## Choosing one of the films with (100) faces that contain oxygen by its work function

In this part I wanted to find out which of 9 films with (100) faces that contain oxygen has a work function of 5.982 eV, within 0.070 eV. I calculated the work function for one candidate at a time with LDA in VASP.

The table below lists the mean nearest-neighbour distance of each candidate, taken from earlier calculations.

```
candidate,crystal structure,film,mean nearest-neighbour distance (Å)
TiWO4(100),I-4m2,5.8 Å,1.864
VIrO4(100),Cmmm,6.3 Å,1.858
Mg2ZnO3(100),P2_1/m,15.3 Å,2.006
NbWO4(100),Cmmm,6.9 Å,1.932
Bi2TeO2(100),I4/mmm,5.9 Å,2.423
LaRhO3(100),Pnma,5.7 Å,2.044
MoSnO4(100),Cmmm,9.9 Å,1.983
Li3AlMo2O6(100),C2/m,13.5 Å,1.932
VO2(100),rutile,13.6 Å,1.834
```

Among films with (100) faces that contain oxygen, a larger mean nearest-neighbour distance mostly goes with a smaller work function, according to earlier results. This helped me decide which candidate to try.

The search started with Bi2TeO2(100), whose work function turned out to be 4.263 eV.

Since the result was below the target, I moved to a smaller mean nearest-neighbour distance and tried LaRhO3(100) (2.044 Å), which gave 4.171 eV.

The result of LaRhO3(100) went against the trend I had assumed, which means the mean nearest-neighbour distance does not explain everything. I continued with the remaining candidates. To bring the result up, I went to VO2(100), which has a smaller mean nearest-neighbour distance (1.834 Å). Its result was 6.029 eV.

This crystal matches the target of 5.982 eV within the tolerance, which ended my search.